This entry searches for the thickness of a film with (110) faces at which Mo (bcc) has a density of states near the Fermi level of 0.787 states/eV per atom, within 0.008 states/eV per atom. All runs use PBE in Quantum ESPRESSO. Runs are available only at 6.7, 11.2, 15.7 and 20.1 Å.

First run: 20.1 Å, giving 0.769 states/eV per atom. The first run used the setting at the end of the range, and its value was too low. Only settings on one side remain. The next run uses 11.2 Å and gives 0.833 states/eV per atom.

Since the target falls between the runs at 11.2 Å and 20.1 Å, 15.7 Å is tried next. It gives 0.790 states/eV per atom. That is close enough to 0.787 states/eV per atom. Search done after three runs.